**Search for the biaxial strain in the (001) plane that sets the volume per atom of FeNiPdPt (Pmm2)**

The aim is to find the biaxial strain in the (001) plane at which FeNiPdPt (Pmm2) has a volume per atom of 13.91 Å³, within 0.02 Å³. The volume per atom is calculated with MACE-MPA-0 in MACE 0.3.16. The available settings are limited to 0, +1.2, +2.4 and +3.6 %.

The search begins at +3.6 %, with a result of 14.15 Å³.

So far the value is too high. The next setting, +1.2 %, is chosen on the side indicated by the fact that stretching a crystal usually gives it more volume, and it gives 13.90 Å³.

The result lies within the tolerance, so the search stops here.

Interpolating between the runs gives about +1.30 % for exactly 13.91 Å³.